Using VASP with r2SCAN, we look for the pressure at which the minimum direct gap of CsPbHCO3 (P-6m2) comes to 1.30 eV, to within 0.01 eV. Sampling is restricted to 0, 1.5, 3 and 4.5 GPa, with nothing in between.

At 0 GPa, the first run gives 1.53 eV.

Too high: that was the outcome of the first run, made at the end of the available range. With the search now confined to one side, 1.5 GPa is tried next and gives 1.45 eV.

By a linear estimate, the target lies at about 4.3 GPa. Running at the nearest setting, 4.5 GPa, yields 1.30 eV.

That meets the target of 1.30 eV: 4.5 GPa, with 1.30 eV, after three runs.